### Matching a desired band gap across crystals that contain phosphorus

We sought which of 16 crystals that contain phosphorus has a band gap of 2.41 eV, within 0.06 eV, calculating the band gap one candidate at a time with LDA in FLEUR. The geometries were taken from earlier relaxations performed with PBEsol. The previously known mean atomic masses of the candidates are collected in the following table.

```
candidate   structure  mean atomic mass (u)
Al6Sb3As2P       P31m                    59
AlIn3Bi2P2        R3m                   106
Ti4NiP         P4/mcc                    47
Ca3PCl3         Pm-3m                    37
Al2GaAsP2        P3m1                    43
B6P              R-3m                    14
TaNbP4             Cm                    66
Al2InP3          Imm2                    44
Al2GaSb2P        Imm2                    66
NbAsP              Cm                    66
Al2SbP           P3m1                    52
LaP         rock salt                    85
AlSbP2            R3m                    53
BP           wurtzite                    21
Al3SbAs3P          Pm                    57
Bi4PIO4          C2/m                   106
```

In earlier results for crystals that contain phosphorus, crystals with a higher mean atomic mass mostly had a smaller band gap, which guides the selection here. For the first candidate, Ca3PCl3, the calculation gives 1.55 eV. Since the result falls short of the target, we moved to a lower mean atomic mass and calculated B6P (14 u), obtaining 2.41 eV. With this result, the search has found the crystal it was looking for, after two runs.